**Tuning the c-axis product of resistivity and mean free path of MoP (WC type) through the pressure**

The task is to find the pressure at which MoP (WC type) has a c-axis product of resistivity and mean free path of 9.150 ×10⁻¹⁶ Ω m². A deviation of 0.006 ×10⁻¹⁶ Ω m² is allowed. Each run uses r2SCAN in the unnamed plane-wave code. Settings in between cannot be run. The allowed settings are 0, 2, 4 and 6 GPa.

A first run at 0 GPa gives 9.187 ×10⁻¹⁶ Ω m². The first run was made at an extreme setting. Its result was too high. That leaves only the settings on one side. The next choice is 4 GPa, which gives 9.109 ×10⁻¹⁶ Ω m². A straight line through the last two runs reaches the target at about 1.9 GPa. The nearest available setting is 2 GPa. It gives 9.152 ×10⁻¹⁶ Ω m². This value is close enough to the target. No further runs are needed.

Every run from this section appears in the following table. The rows follow the order of the runs.

```
pressure (GPa)	c-axis product of resistivity and mean free path (×10⁻¹⁶ Ω m²)
0	9.187
4	9.109
2	9.152
```